This section follows a search for the biaxial strain in the (0001) plane that brings the density of TiAs (NiAs type) to 5.81 g/cm³, with a tolerance of 0.01 g/cm³, based on r2SCAN runs in the unnamed code. Runs are available at -0.8, 0, +0.8 and +1.6 % and at no other settings, which means the setting in question can only be one of these.

The initial run is made at -0.8 % and gives 5.84 g/cm³. It is known that stretching a crystal usually lowers its density. With the current value too high, this pointed the search toward +0.8 %, and the run there gave 5.74 g/cm³. From a straight line through the last two runs, the target should be reached at about -0.32 %. The next run is therefore made at 0 %, the nearest setting available, and gives 5.79 g/cm³. Here the search stops short of success: the target 5.81 g/cm³ lies between the results for -0.8 % and 0 %, with no setting in between, and neither result is within the tolerance. The closer one is 0 %, at 5.79 g/cm³, and linear interpolation suggests about -0.32 %.

Each run mentioned above appears in the table that follows, listed in the sequence in which it was made.

| strain (%) | density (g/cm³) |
|---|---|
| -0.8 | 5.84 |
| 0.8 | 5.74 |
| 0 | 5.79 |